Which biaxial strain in the (001) plane gives Ta2O5 (Pmmn) the volume per atom I wanted

Here the goal is a volume per atom of 14.9 Å³ for Ta2O5 (Pmmn), to within 0.1 Å³, by adjusting the biaxial strain in the (001) plane. I did the calculations with SevenNet-l3i5+D3(BJ) in SevenNet 0.13.0. Keep in mind that I can only compute at 0, +1.5, +3 and +4.5 %.

My first run was at 0 %, which gives 14.0 Å³. The result so far is too low, and stretching a crystal usually gives it more volume. That points to +3 %, and the run there gave 14.8 Å³. Since this is within the tolerance, I ended the search here.